The question here is at which strain along [100] under uniaxial stress the volume per atom of NbAlO4 (C2/m) reaches 12.157 Å³, within 0.010 Å³. I answer it with calculations using revPBE in SIESTA. Runs are possible only at the following settings: -2.4, -1.2, 0, +1.2 and +2.4 %.

Starting at 0 %, the calculation gives 12.257 Å³. So far the result is too high. It is known that stretching a crystal usually gives it more volume. That points to -2.4 % as the next setting, and it gives 12.131 Å³. With the target between the runs at -2.4 % and 0 %, the next one is at -1.2 %, giving 12.193 Å³. Between -2.4 % and -1.2 % the result passes the target of 12.157 Å³, but neither of these two neighbouring settings lands within the tolerance. The nearest result is 12.131 Å³, from -2.4 %. A straight-line estimate puts the target at about -1.9 %.